Finding the biaxial strain in the (100) plane that gives Cu2AgSn (Amm2) the wanted mean nearest-neighbour distance

For Cu2AgSn (Amm2), the mean nearest-neighbour distance should come to 2.6810 Å, within 0.0007 Å, and the task is to find the biaxial strain in the (100) plane that does this. Calculations are made with PBEsol in VASP. The setup allows runs at -1, 0, +1 and +2 %, with no settings in between or beyond these.

The run at +2 % comes out at 2.6732 Å.

Only one direction is open now. The first run used the setting at the edge of the range and fell short, so the next run uses 0 %. Its result is 2.6855 Å.

The straight line through the two latest points crosses the target at roughly +0.7 %. At +1 %, the nearest setting, the value is 2.6805 Å.

That is close enough to the target of 2.6810 Å, and the search stops after three runs.